Which of 11 crystals that contain arsenic has a Young's modulus of 110.40 GPa, to within 4.00 GPa? The Young's modulus is obtained candidate by candidate from MACE-MPA-0 calculations in MACE 0.3.16. From earlier calculations, the candidates have the following values of volume per atom.

```
candidate,structure,volume per atom (Å³)
Al4B2As5P,Cm,19.7
BaInAuAs2,P3m1,28.5
Al3AsP2,Cc,21.5
Li4Cu4As3P,Amm2,15.4
Al6As3P2N,P3m1,20.3
AlGa4SbAs4,Cm,24.7
CuSiAsS,R3m,19.4
Fe2SbAsS2,P-1,15.5
BiAsO4,Cmmm,13.3
AlGa3InAs5,C2,24.8
SrTiNiAs2,I-4m2,20.6
```

Earlier calculations on crystals that contain arsenic indicate that volume per atom and Young's modulus mostly move in opposite directions: a larger volume per atom usually accompanies a lower Young's modulus. The candidates are chosen accordingly. Fe2SbAsS2 is taken first and gives 215.82 GPa. Since the result is too high, AlGa3InAs5 is chosen next for its larger volume per atom (24.8 Å³). Its calculation yields 71.91 GPa. Following a straight line through the two most recent results leads to a volume per atom near 22.3 Å³. The next candidate is therefore Al3AsP2, at 21.5 Å³, giving 110.76 GPa. The result matches the target of 110.40 GPa within the tolerance, so this is the crystal that was looked for.